Among 11 crystals of space group Imm2 that contain tin, we searched for one with a minimum direct gap of 0.9 eV, within 0.1 eV, calculating the minimum direct gap with r2SCAN in VASP 6.6.1 for one candidate at a time.

The mean nearest-neighbour distance of each candidate, known from earlier calculations, is listed below.

| candidate | mean nearest-neighbour distance (Å) |
|---|---|
| BaSrSn2S6 | 2.65 |
| Si4SnC5 | 1.90 |
| CsRbSnI5Cl | 3.05 |
| Si2Ge2SnC | 2.12 |
| CsRbSnI5F | 2.93 |
| Si2Sn | 2.44 |
| CsRbSnI5Br | 3.10 |
| SnPb2SeS2 | 2.95 |
| Si2GeSnO8 | 1.80 |
| MgSc2SnO6 | 2.02 |
| Hf2SiSnO8 | 1.91 |

Earlier results for crystals of space group Imm2 that contain tin showed that those with a larger mean nearest-neighbour distance mostly had a smaller minimum direct gap. This trend guided the choice of candidates.

First, 0.6 eV was obtained for CsRbSnI5Cl.

As the result was too low, CsRbSnI5F followed, with a smaller mean nearest-neighbour distance of 2.93 Å. It gave 1.0 eV.

The result met the target of 0.9 eV within the tolerance, and this crystal was taken as the one sought.